The goal is a crystal with a longitudinal speed of sound of 3.87 km/s, within 0.10 km/s, from among 14 crystals of two elements. Each candidate is computed separately using PBE+D4 in CP2K 2026.2.

Earlier calculations give the mean nearest-neighbour distance for every candidate. The values are as follows.

| candidate | structure | mean nearest-neighbour distance (Å) |
|---|---|---|
| InP | wurtzite | 2.5562 |
| Li2Te | antifluorite | 2.7834 |
| Li2S | antifluorite | 2.4411 |
| CdTe | zinc blende | 2.8367 |
| Li2Se | antifluorite | 2.5720 |
| GaSb | zinc blende | 2.6568 |
| CdS | zinc blende | 2.5517 |
| InP | rock salt | 2.7408 |
| GaP | rock salt | 2.5494 |
| SiC | wurtzite | 1.8784 |
| AlSb | zinc blende | 2.6673 |
| InN | zinc blende | 2.1789 |
| CuCl | wurtzite | 2.3013 |
| CdSe | zinc blende | 2.6571 |

The choice is guided by earlier results for crystals of two elements. In these, a larger mean nearest-neighbour distance mostly accompanies a lower longitudinal speed of sound.

The first candidate is GaP. Its longitudinal speed of sound comes out as 5.44 km/s. To bring the value down, a candidate with a larger mean nearest-neighbour distance is taken: InP (rock salt), at 2.7408 Å. The result is 4.85 km/s. Since the value is too high, the search moves to a larger mean nearest-neighbour distance. CdTe, with 2.8367 Å, gives 3.15 km/s. A straight line through the two most recent points reaches the target at a mean nearest-neighbour distance of roughly 2.7961 Å. The nearest candidate left is Li2Te, at 2.7834 Å, and its result is 3.91 km/s. This crystal is the one sought, and the search ends.